Target: a minimum optical phonon frequency of 58 cm⁻¹ for TlBiS2 (R-3m), give or take 1 cm⁻¹. The setting to find is the pressure. Calculations are done with PET-OMAD-S in UPET. The available settings are 0, 2, 4 and 6 GPa. There are no runs at any other setting.

Starting point: 0 GPa, which gives 42 cm⁻¹. Too low at an extreme setting means the search can only move one way. The next run uses 2 GPa and returns 48 cm⁻¹.

Draw a straight line through the last two points: it hits the target near 5.3 GPa. We take 6 GPa, the closest setting, and get 59 cm⁻¹. That is close enough to 58 cm⁻¹, within the tolerance, so the search ends after three runs.

The table lists every run described above, in the order in which they were made.

| pressure (GPa) | min. optical phonon at Γ (cm⁻¹) |
|---|---|
| 0 | 42 |
| 2 | 48 |
| 6 | 59 |